## Finding the thickness of a film with (11-20) faces that gives SiC (P3m1) a target mean nearest-neighbour distance

The goal is the thickness of a film with (11-20) faces that brings the mean nearest-neighbour distance of SiC (P3m1) to 1.7355 Å, within 0.0020 Å. We calculate with non-SCC DFTB in DFTB+. A run is possible at 4.6, 6.2, 7.7 and 9.3 Å, and at no setting in between or beyond.

At 4.6 Å, the first calculation yields 1.7047 Å. A value that is too low at the outermost setting leaves only one direction open. The search therefore tries 7.7 Å next and obtains 1.7308 Å. The direction is right but the step is too small. A run further on, at 9.3 Å, gives 1.7351 Å. This lies within the tolerance, so the search stops.